The question addressed here is the biaxial strain in the (0001) plane needed for the density of Ru9Mo (P-6m2) to reach 12.271 g/cm³ within 0.010 g/cm³. It is answered by r2SCAN calculations run in the unnamed plane-wave code. Calculations are available only at -1.5, -1, -0.5 and 0 %.

Beginning at 0 %, the calculation returns 12.187 g/cm³.

It is known that stretching a crystal usually lowers its density. Given a result that is too low, the search continued with −1 %, which gave 12.363 g/cm³.

A linear estimate from the last two runs places the target near −0.48 %. The closest setting that can be used is −0.5 %, and it yields 12.275 g/cm³.

With this result inside the tolerance, the search is complete.

The following table summarises every run discussed above, listed in the order of execution.

| strain (%) | density (g/cm³) |
|---|---|
| 0 | 12.187 |
| −1 | 12.363 |
| −0.5 | 12.275 |